The search seeks, among 11 crystals of three elements, one with a density of 8.217 g/cm³ to within 0.200 g/cm³, calculating each candidate in turn with PBEsol in VASP 6.6.1.

Known values of mean atomic mass for the candidates are as follows.

```
candidate,mean atomic mass (u)
Mg3Zn5O8 (Pm),32.99
GaInSb2 (Ima2),107.02
TaNb3P4 (Cm),72.95
Al2SbP (P4/mmm),51.67
CoNi2Si6 (P-3m1),38.31
Mg4CdO5 (Immm),28.96
Mg2CdO3 (P6_3mc),34.84
TlHO2 (Pa-3),59.35
Zr3Hf4Al (P-6m2),126.83
MgPb7S8 (P2/m),108.20
CrNiSb (P-62m),77.48
```

Earlier results for crystals of three elements show that those with a higher mean atomic mass mostly have a higher density, which guides the choice of candidates. TaNb3P4 is taken first and gives 7.804 g/cm³. Too low, so the search turns to a higher mean atomic mass, choosing CrNiSb (77.48 u), which gives 8.305 g/cm³. CrNiSb gives 8.305 g/cm³, meeting the target after two runs.